Among 13 crystals of three elements, which reaches a density of 5.459 g/cm³ to within 0.300 g/cm³? VASP 6.6.1 calculations with rSCAN, one candidate at a time, will tell. The mean atomic mass of each candidate, known beforehand, is listed below.

```
candidate         structure  mean atomic mass (u)
SrSn3Te4              Pm-3m                119.27
GePb3C2                  Cm                119.71
AuPdSn2               P-31m                135.20
La5AlO9                P3m1                 57.70
NbCrC2                 R-3m                 42.23
SiCO4                  P2_1                 17.35
GaInS3                  R3c                 56.14
TaNb2N3                 R32                 68.13
Fe2Co21B6             Fm-3m                 48.76
LiMgP          half-Heusler                 20.74
KBiO3      cubic perovskite                 59.21
Zn2TeS                 P3m1                 72.60
Ga5Sb4As              I-4m2                 91.06
```

Earlier results for crystals of three elements show that those with a higher mean atomic mass mostly have a higher density. This guides the choice of candidates.

Starting with SrSn3Te4, the density comes out at 5.847 g/cm³.

Above the target. Next is Ga5Sb4As, whose mean atomic mass is lower at 91.06 u, with a result of 5.464 g/cm³.

This crystal is the one sought, and the search ends here.